Here the task was to find, among 12 crystals that contain mercury, a crystal with a Debye temperature of 202.8 K (tolerance 2.0 K). We worked through them one by one with LDA calculations in VASP 6.6.1. The table below gave the volume per atom for every candidate, taken from earlier calculations.

| candidate | volume per atom (Å³) |
|---|---|
| Zn3HgSe4 (P-43m) | 23.176 |
| Hg6TeSe3S2 (P3m1) | 27.893 |
| ZnHg3Te4 (P-4m2) | 31.901 |
| Mg2CdHg2Te5 (I-4m2) | 33.067 |
| HgCdSe2 (P-4m2) | 27.757 |
| CaHg (CsCl type) | 24.557 |
| Ag3Hg (Cu3Au type) | 17.023 |
| Cd3HgTe4 (P-43m) | 33.231 |
| HgF2 (fluorite) | 13.639 |
| CdHgTeSe (P3m1) | 30.576 |
| Cd3HgSe4 (P-43m) | 27.544 |
| ZnHg2Te3 (Imm2) | 31.256 |

Among crystals that contain mercury, earlier results showed a larger volume per atom mostly going with a lower Debye temperature, and that guided which candidate we picked.

We started with Zn3HgSe4, which gave 233.5 K. To bring the value down, the next pick had a larger volume per atom. It was ZnHg2Te3, whose volume per atom was 31.256 Å³, and the result was 163.3 K. Joining the last two results with a straight line, we put the target at a volume per atom of roughly 26.710 Å³. We took Cd3HgSe4, the closest one left at 27.544 Å³, and got 173.4 K. The value was too low. Next came CaHg, a crystal with a smaller volume per atom (24.557 Å³), and it gave 202.7 K. CaHg came out at 202.7 K, which met the target of 202.8 K. It had taken four runs.